Among 11 crystals with the wurtzite structure, one is sought whose band gap equals 4.3 eV within 0.2 eV. Each candidate is calculated in turn with r2SCAN+D3(BJ)-ATM in the unnamed plane-wave code. Earlier calculations give the volume per atom of each candidate, as listed in the following table.

```
candidate  volume per atom (Å³)
BN                         5.87
GaN                       11.30
InAs                      28.16
ZnO                       11.73
CdS                       25.10
ZnS                       19.37
InP                       25.48
AlN                       10.33
HgSe                      29.21
MgTe                      33.32
ZnTe                      28.19
```

The choice is guided by earlier results for crystals with the wurtzite structure, in which a larger volume per atom was mostly accompanied by a smaller band gap.

For the first candidate, HgSe, the calculated band gap is 0.0 eV. The result lies below the target, so the search turns to BN, whose volume per atom of 5.87 Å³ is smaller. Its calculated value is 5.7 eV. From the last two results, a linear estimate puts the target at a volume per atom of about 11.60 Å³. The best match among the remaining candidates is ZnO, with 11.73 Å³. It gives 1.2 eV. A straight line fitted to the previous two results reaches the target at a volume per atom of about 7.69 Å³. Of those not yet calculated, AlN (10.33 Å³) comes nearest and yields 4.9 eV. This is too high, so the next candidate should have a larger volume per atom: GaN, with 11.30 Å³. It gives 2.4 eV. The search ended without a match. Judging from the results so far and the rule that guided the search, the sought crystal should have a volume per atom between 10.33 Å³ and 11.30 Å³, but none of the untried candidates falls in that range. The closest result, 4.9 eV, belonged to AlN.